### Identifying a crystal with a given volume per atom among crystals of space group P6/mmm

Which of the 11 crystals of space group P6/mmm has a volume per atom of 8.758 Å³, within 0.300 Å³? To answer this, candidates were calculated one after another with WC in SIESTA 5.4.2. The candidates and their known mean atomic masses are listed in the table below.

| candidate | mean atomic mass (u) |
|---|---|
| MgB2 | 15 |
| MgCu2 | 50 |
| WO3 | 58 |
| ZrP2 | 51 |
| Li2Zn | 26 |
| LiC6 | 11 |
| ScZn3C2 | 44 |
| HfTiB4 | 45 |
| TiNbB4 | 31 |
| LaH2F | 40 |
| YZn3C2 | 52 |

For crystals of space group P6/mmm, previous calculations indicate that those with a higher mean atomic mass mostly also have a larger volume per atom, and the next candidate was chosen on this basis.

For the first candidate, Li2Zn, the calculation gave 14.468 Å³.

Since the value was too high, LiC6 was calculated next, its mean atomic mass of 11 u being lower. The result was 8.727 Å³.

This crystal thus satisfies the target of 8.758 Å³ and concludes the search.